Screening crystals that contain indium for a target band gap

We have 9 crystals that contain indium and want the one whose band gap is 0.607 eV, give or take 0.030 eV. Each candidate is calculated separately with PBEsol+SOC in GPAW. The crystal structures were relaxed beforehand with r2SCAN, not with the method used for these values. The table below gives the known mean atomic mass of each candidate.

| candidate | structure | mean atomic mass (u) |
|---|---|---|
| GaInAs2 | P-4m2 | 83.60 |
| AlIn3Sb2P2 | Amm2 | 84.61 |
| AlIn2AsP2 | P3m1 | 65.58 |
| AlIn2SbP2 | I-4m2 | 73.39 |
| InPd2Ge | C222 | 100.07 |
| Al5Ga3In4As6P6 | P1 | 59.95 |
| AlIn2P3 | P3m1 | 58.26 |
| Sc3InN4 | Cmmm | 38.21 |
| MgZrInC | P-6m2 | 60.59 |

Looking at earlier results for crystals that contain indium, the ones with a higher mean atomic mass mostly show a smaller band gap, so the mean atomic mass serves as a guide in the choice.

The first candidate is InPd2Ge, and its band gap comes out at 0.000 eV. Too low. A lower mean atomic mass should help, so AlIn2SbP2 is next, with a mean atomic mass of 73.39 u, and it gives 0.166 eV. To bring the value up, the next candidate needs a lower mean atomic mass. That is Al5Ga3In4As6P6, with 59.95 u, which gives 0.615 eV. So this crystal is the one, found after three runs.